### Looking among films with (110) faces that contain iridium for a set surface energy

One at a time, 9 films with (110) faces that contain iridium are calculated with r2SCAN in VASP 6.6.1 until one has a surface energy of 2.3 J/m², within 0.1 J/m². Values of mean nearest-neighbour distance for the candidates come from earlier calculations and are given below.

```
candidate,crystal structure,film,mean nearest-neighbour distance (Å)
MgIr2Si(110),Heusler,6.3 Å,2.532
LiGa2Ir(110),Heusler,4.3 Å,2.534
NiIrSiGe(110),Pmm2,6.8 Å,2.374
IrGeP(110),Pmn2_1,10.1 Å,2.329
Ir(110),fcc,12.2 Å,2.645
Al2CuIr(110),Cmme,6.4 Å,2.511
Al2RhIr(110),P4/mmm,4.2 Å,2.552
YIr(110),CsCl type,9.6 Å,2.880
Ta2NbIr(110),Heusler,4.5 Å,2.645
```

In earlier results for films with (110) faces that contain iridium, the surface energy was mostly higher where the mean nearest-neighbour distance was larger. This rule, limited to films with (110) faces that contain iridium, informs the selection.

1. First candidate: NiIrSiGe(110). It gives 1.0 J/m².
2. Too low. The next candidate should have a larger mean nearest-neighbour distance, so Ir(110) (2.645 Å) is tried. It gives 3.1 J/m².
3. Joining the last two points with a straight line gives a mean nearest-neighbour distance near 2.542 Å. LiGa2Ir(110), with 2.534 Å, is nearest among the rest and gives 1.1 J/m².
4. Below the target, so the search moves to a larger mean nearest-neighbour distance. Al2RhIr(110), with 2.552 Å, gives 2.3 J/m².

This crystal is the one sought. The search is complete after four runs.